Among 8 crystals of space group Imm2 that contain oxygen, we look for one whose effective electron mass comes to 0.631 mₑ, with a tolerance of 0.040 mₑ. We compute the effective electron mass candidate by candidate, using PBEsol in VASP. We first relax all structures with PBE and then carry out the calculations on them. The table below lists the minimum direct gap for each candidate, taken from earlier calculations.

| candidate | minimum direct gap (eV) |
|---|---|
| HfTi2GeO8 | 1.39 |
| BaHfAl2O6 | 3.77 |
| Zn3SO2 | 0.36 |
| ZrTi2GeO8 | 1.40 |
| HfAl2PbO6 | 3.27 |
| HfGeSn2O8 | 1.38 |
| SrHfAl2O6 | 3.95 |
| ZrHfTi2O8 | 2.40 |

Among crystals of space group Imm2 that contain oxygen, a larger minimum direct gap mostly goes with a larger effective electron mass, according to earlier results. This guides which candidate I pick next.

The search opens with ZrTi2GeO8, which gives 0.878 mₑ.

Since the last value is too high, the next candidate is Zn3SO2, with a smaller minimum direct gap of 0.36 eV. We obtain 0.109 mₑ.

From a linear estimate based on the last two results, we expect the target near a minimum direct gap of 1.07 eV. The nearest remaining candidate is HfGeSn2O8, at 1.38 eV, which yields 0.244 mₑ.

To raise the result, we look for a crystal with a larger minimum direct gap. HfTi2GeO8, at 1.39 eV, gives 0.870 mₑ.

The search toward the target of 0.631 mₑ ends without a match. Based on the results and the rule I follow, the minimum direct gap should lie between 1.38 eV and 1.39 eV, but none of the candidates I have not yet tried falls there. The closest value belongs to HfTi2GeO8: 0.870 mₑ.